Using SevenNet-0+D3(BJ) calculations in SevenNet, one crystal at a time, we look among 10 crystals that contain indium for an elastic constant C33 of 42.29 GPa, within 9.00 GPa. The table below lists, for each candidate, the formation energy obtained in earlier calculations.

| candidate | formation energy (eV/atom) |
|---|---|
| Ga7InS8 (P3m1) | -0.70 |
| In2BiAs (P-4m2) | 0.00 |
| InSe (R3m) | -0.50 |
| YSc3Al4In4N12 (P3m1) | -0.98 |
| AlGaIn2O6 (R-3) | -2.02 |
| Al2GaInO6 (P-6m2) | -2.11 |
| YScInN3 (P3m1) | -1.27 |
| Ga5In2N7 (I-4m2) | -0.41 |
| GaInTeSe (P3m1) | -0.38 |
| ScInO3 (R3m) | -2.61 |

For crystals that contain indium, earlier results indicate that formation energy and elastic constant C33 mostly run against each other. A higher formation energy tends to mean a smaller value of elastic constant C33, and we let this steer the search. The first candidate is Al2GaInO6, and its elastic constant C33 comes out as 265.78 GPa. The value lies above the target, so the next candidate should have a higher formation energy. We take InSe, with -0.50 eV/atom, and obtain 21.95 GPa. Joining the last two results by a straight line, we expect the target near a formation energy of -0.63 eV/atom. The closest remaining candidate is Ga7InS8, at -0.70 eV/atom, which yields 44.62 GPa. The result meets the condition, so this is the crystal sought, found after three runs.